### Formation energy of crystals of space group Immm: search for a target value

The formation energy was to come to -1.463 eV/atom, within 0.070 eV/atom, for one of 13 crystals of space group Immm. The candidates were calculated singly with PBE in VASP. Known values of the mean atomic mass for the candidates were as follows:

| candidate | mean atomic mass (u) |
|---|---|
| Lu2InN3 | 84.46 |
| Nd6Ni2Sn | 122.39 |
| Na2CrO2 | 25.99 |
| Na3BrCl2 | 36.63 |
| Lu2Sc3N5 | 55.48 |
| Ni5Pd2 | 72.33 |
| AgAu4 | 179.15 |
| ZrTi4N5 | 35.27 |
| Tm3Co6Sn5 | 103.85 |
| DyGa4Fe6Au2 | 90.03 |
| ZrWGe2 | 105.08 |
| Ta4Al8Cu3Pt | 82.84 |
| Tb6GaCo2 | 126.80 |

Previous results for crystals of space group Immm indicated that the formation energy mostly rose with the mean atomic mass, those with a higher mean atomic mass having a higher formation energy. The search followed this.

The search began with Ni5Pd2, which gave 0.033 eV/atom. Since the value exceeded the target, Na2CrO2, with its lower mean atomic mass of 25.99 u, was taken next, giving -1.421 eV/atom. This crystal met the target within the tolerance, so the search ended here.